Which of 14 films that contain molybdenum has a density of states near the Fermi level of 0.916 states/eV per atom, to within 0.020 states/eV per atom? We calculate the density of states near the Fermi level for one candidate at a time, using PBEsol in GPAW. Earlier calculations provide the following values of the mean nearest-neighbour distance for the candidates.

<table>
<tr><th>candidate</th><th>crystal structure</th><th>film</th><th>mean nearest-neighbour distance (Å)</th></tr>
<tr><td>MoB2(11-20)</td><td>P6/mmm</td><td>10.6 Å</td><td>1.939</td></tr>
<tr><td>WMoGe4(110)</td><td>Cmme</td><td>6.1 Å</td><td>2.505</td></tr>
<tr><td>Ni3Mo2Si4(111)</td><td>–</td><td>9 Å, Mo at the surface</td><td>2.314</td></tr>
<tr><td>HfMoSi(100)</td><td>Pnma</td><td>10.4 Å</td><td>2.552</td></tr>
<tr><td>WMo(010)</td><td>Imma</td><td>8.9 Å</td><td>2.658</td></tr>
<tr><td>TaMoC2(11-20)</td><td>P-6m2</td><td>8.9 Å</td><td>2.109</td></tr>
<tr><td>W3Mo(010)</td><td>Immm</td><td>8.9 Å</td><td>2.665</td></tr>
<tr><td>W2MoSi5Ge(010)</td><td>Cm</td><td>6.8 Å</td><td>2.544</td></tr>
<tr><td>IrMo(11-20)</td><td>WC type</td><td>9.6 Å</td><td>2.622</td></tr>
<tr><td>Ta2W4Mo3(001)</td><td>–</td><td>14 Å, Ta at the surface</td><td>2.704</td></tr>
<tr><td>Zr3Ru2MoSi3(010)</td><td>Amm2</td><td>17.7 Å</td><td>2.554</td></tr>
<tr><td>TiMoSi2(010)</td><td>P-6m2</td><td>7.3 Å</td><td>2.508</td></tr>
<tr><td>Mo6C5(110)</td><td>C2/m</td><td>8.8 Å</td><td>2.003</td></tr>
<tr><td>AlMoB(001)</td><td>Cmcm</td><td>10.8 Å</td><td>2.142</td></tr>
</table>

We can use earlier results for films that contain molybdenum here: those with a larger mean nearest-neighbour distance mostly have a higher density of states near the Fermi level, so this guides the choice.

We begin with HfMoSi(100), which gives a density of states near the Fermi level of 0.645 states/eV per atom. The result is below the target, so the next candidate should have a larger mean nearest-neighbour distance. We choose Ta2W4Mo3(001), with 2.704 Å, and get 0.927 states/eV per atom. This is close enough, so this crystal is our answer after two runs.